**Finding the pressure that gives HfAl (Cmcm) a target change in volume per atom**

The goal is the pressure that brings the change in volume per atom of HfAl (Cmcm) to -8.254 %, within 0.500 %. We calculate with r2SCAN in GPAW 26.7.0. Runs exist only at the following settings: 5, 10, 15 and 20 GPa.

Starting at 15 GPa, the calculation gives -9.425 %.

Too low, but one run leaves the direction unknown. We therefore run at 10 GPa, which yields -6.744 %. No setting meets the target. The results at 10 GPa and 15 GPa, two neighbouring settings, bracket -8.254 %, but neither lies within the tolerance. The closest is 15 GPa, with -9.425 %, and a straight line between the two results reaches the target at about 12.8 GPa.